The bulk modulus of crystals of space group P6_322 and the search for a set value

Goal: a bulk modulus of 192.9 GPa, within 6.0 GPa. Candidates: 9 crystals of space group P6_322. Method: PBEsol in VASP, one candidate per run.

The table lists the volume per atom for each candidate. These values come from earlier calculations.

| candidate | volume per atom (Å³) |
|---|---|
| Pt3N | 13.4 |
| TaAl5 | 16.0 |
| Al5W | 15.2 |
| Cu5W | 12.2 |
| MgNi2Te3 | 20.1 |
| Ti3N | 13.5 |
| Al5Mo | 15.2 |
| Hf3CN2 | 11.6 |
| LiTaO3 | 9.8 |

Among crystals of space group P6_322, earlier results link volume per atom and bulk modulus: those with a larger volume per atom mostly have a lower bulk modulus. This helps us pick.

1. The first candidate is TaAl5. Its bulk modulus comes out at 115.2 GPa.
2. The result is below the target. Next: a crystal with a smaller volume per atom, namely Cu5W (12.2 Å³). Result: 192.2 GPa.

So the search ends with this crystal, close enough to 192.9 GPa.